## Progress on matching a set density of states near the Fermi level among crystals of space group C2/m that contain nitrogen

The question for this part of the work was which of 10 crystals of space group C2/m that contain nitrogen reaches a density of states near the Fermi level of 0.21 states/eV per atom, within 0.01 states/eV per atom. We answered it with r2SCAN calculations in VASP 6.6.1, one candidate after another. For each of the candidates, the mean nearest-neighbour distance is available from previous calculations, as shown below.

\begin{tabular}{lr}
\hline
candidate & mean nearest-neighbour distance (Å) \\
\hline
Zr2HfVN4 & 2.21 \\
HfNb4N5 & 2.18 \\
HfW3N4 & 2.18 \\
Ti2Nb3N5 & 2.14 \\
TaNbN2 & 2.14 \\
Zr2HfMoN4 & 2.21 \\
HfWMo2N4 & 2.18 \\
ZrNb4N5 & 2.19 \\
Zr2CN & 2.31 \\
TiNb4N5 & 2.15 \\
\hline
\end{tabular}

Among crystals of space group C2/m that contain nitrogen, a larger mean nearest-neighbour distance has generally gone together with a lower density of states near the Fermi level in earlier results, so the search was steered accordingly. Our starting point was Ti2Nb3N5, for which the calculation gave 0.41 states/eV per atom. The result was too high. We therefore chose a candidate with a larger mean nearest-neighbour distance, Zr2HfVN4 with 2.21 Å, and obtained 0.20 states/eV per atom. The search therefore stopped with this crystal as the one being looked for.